Task: find the share of Hf replaced by Zr that gave Hf3N4 (Fd-3m) a band gap of 0.652 eV, to within 0.010 eV. The calculations were done with PBE in GPAW 26.7.0. All crystal structures had been relaxed beforehand with PBEsol. Runs could be carried out only at 0, 33.3, 66.7, 83.3 and 100 %, so the search was restricted to these settings.

Starting at 100 %, we found 0.582 eV. With the first run at the end of the available range and its result too low, every remaining candidate lay on one side. We took 66.7 % next and obtained 0.658 eV. This fell within the tolerance, so the search was complete after two runs.